The question is which of 11 crystals that contain bromine has a bulk modulus of 15 GPa to within 1 GPa. The bulk modulus is obtained candidate by candidate from PET-OMAD-S calculations in UPET 0.3.1. From earlier calculations, the mean nearest-neighbour distance of each candidate is already known, and the values are listed below.

```
candidate            mean nearest-neighbour distance (Å)
Ba2CuBrO2 (R-3m)                                    2.32
Na4IBr3 (Pm-3m)                                     3.04
Sr5Br8Cl2 (P4/n)                                    3.03
Cs2BrCl (R-3m)                                      3.49
Na4Br3Cl (Pm-3m)                                    2.93
Sr2CuCBr (P4/mmm)                                   2.50
Mg4PBr5 (P-62m)                                     2.57
Na4BrCl3 (Pm-3m)                                    2.85
Cu2IBr (P-4m2)                                      2.47
K4Br3Cl (Pm-3m)                                     3.24
Cs2Au2Br3Cl3 (Fmm2)                                 2.66
```

Within crystals that contain bromine, those with a larger mean nearest-neighbour distance have in earlier results mostly shown a lower bulk modulus, so the mean nearest-neighbour distance serves as a guide when choosing among the candidates.

For the first candidate, Cu2IBr, the calculation gives 51 GPa.

Since the result is above the target, we turn to a crystal with a larger mean nearest-neighbour distance, namely K4Br3Cl (3.24 Å). It gives 16 GPa.

This is the crystal we were looking for, so the search ends here after two runs.